Which biaxial strain in the (100) plane gives CoNiRu (P2_1/m) the wanted density

Question: for which biaxial strain in the (100) plane is the density of CoNiRu (P2_1/m) equal to 10.06 g/cm³, within 0.01 g/cm³? I settle it with calculations at the CHGNet 0.3.0 level in the chgnet package. I can only carry out calculations at 0, +0.5, +1 and +1.5 % and at no other setting.

I start at 0 %, which gives 10.12 g/cm³.

So far the value is too high. From physics, stretching a crystal usually lowers its density. I therefore continue with +0.5 %, and the result is 10.09 g/cm³.

A linear estimate from the last two runs puts the target at about +1.00 %. I use the nearest setting, +1 %, and obtain 10.06 g/cm³.

This is within the tolerance, so the search ends here after three runs.